Candidate selection for a required maximum zone-centre phonon frequency without LO shift among crystals of space group R32

The task is to find which of 11 crystals of space group R32 has a maximum zone-centre phonon frequency without LO shift of 599 cm⁻¹, to within 9 cm⁻¹. The maximum zone-centre phonon frequency without LO shift is calculated for one candidate at a time with MACE-MPA-0 in MACE 0.3.16.

For each candidate, the mean nearest-neighbour distance from previous calculations is tabulated below.

```
candidate    mean nearest-neighbour distance (Å)
SrLu2SnO6                                 2.0856
SrZrAl2O6                                 1.9774
LaCr2BO6                                  1.7719
Sc2NbPbO6                                 2.0216
Pd3Se2                                    2.5539
Ba2Sc3Au3O8                               2.1470
LaSc2BiO6                                 2.1570
SrTi3O6                                   2.0045
YAl2BiO6                                  2.0061
ScFeO3                                    2.0402
CaRu2SnO6                                 2.0726
```

In crystals of space group R32, earlier calculations show the maximum zone-centre phonon frequency without LO shift tending to be lower when the mean nearest-neighbour distance is larger. Candidates are chosen with this in mind. First candidate: SrTi3O6, giving a maximum zone-centre phonon frequency without LO shift of 644 cm⁻¹. Being too high, this points towards a larger mean nearest-neighbour distance. The candidate ScFeO3, with a mean nearest-neighbour distance of 2.0402 Å, gives 596 cm⁻¹. The result lies within tolerance of the target of 599 cm⁻¹, so the search closes with this crystal.